We want a crystal with a formation energy of 0.28 eV/atom, within 0.02 eV/atom, from a list of 10 crystals of space group P6/mmm that contain carbon. Method: PBEsol, program: GPAW, one candidate per run.

The table below gives the mean nearest-neighbour distance of each candidate, taken from earlier calculations.

```
candidate  mean nearest-neighbour distance (Å)
AuC6                                     1.654
LiC6                                     1.561
MgCdC12                                  1.652
CsC8                                     1.634
LiCdC12                                  1.658
CdAgC12                                  1.713
ScC2                                     1.876
NaCdC12                                  1.676
BaC2                                     2.129
RbC8                                     1.618
```

Earlier work on crystals of space group P6/mmm that contain carbon suggests a rule of thumb: where the mean nearest-neighbour distance is larger, the formation energy is mostly higher too. We follow it here.

The first run is BaC2, giving 1.23 eV/atom. Too high, so we chose CdAgC12, with a smaller mean nearest-neighbour distance of 1.713 Å. It gives 0.23 eV/atom. Too low, so we chose ScC2, with a larger mean nearest-neighbour distance of 1.876 Å. It gives 0.27 eV/atom. This is the crystal we were looking for, found after three runs.